For ZnSnO2 (Imma), the question is which pressure gives a lattice parameter a of 5.393 Å, with a tolerance of 0.004 Å. The runs use r2SCAN in VASP 6.6.1. Calculations are available only at 0, 2, 4 and 6 GPa.

A first run at 0 GPa yields 5.446 Å. The value found up to this point is too high. Pressure usually shortens the lattice parameters, so the search moves to 2 GPa, where the result is 5.417 Å.

By a linear estimate from the last two runs, the target lies at about 3.7 GPa. The closest setting that can be used is 4 GPa, and it gives 5.395 Å. The target is reached within the tolerance, and the search finishes here.